# Finding the biaxial strain in the (0001) plane that gives AlCu6Ir (R-3m) a desired mean nearest-neighbour distance

The question here is at which biaxial strain in the (0001) plane the mean nearest-neighbour distance of AlCu6Ir (R-3m) reaches 2.420 Å, within 0.003 Å. Calculations with LDA in VASP 6.6.1 are used to answer it. Calculations are available only at the following settings: -3, -2, -1 and 0 %.

The first run, at 0 %, gives 2.450 Å. With the result too high, we can rely on a simple physical fact: stretching a crystal usually moves its atoms apart. The setting that this suggests next is -1 %, and it gives 2.437 Å. Following a straight line through the previous two results leads to about -2.3 %, so the next run is at -2 %. It gives 2.419 Å. Since this agrees with 2.420 Å within the tolerance, the search is complete after three runs.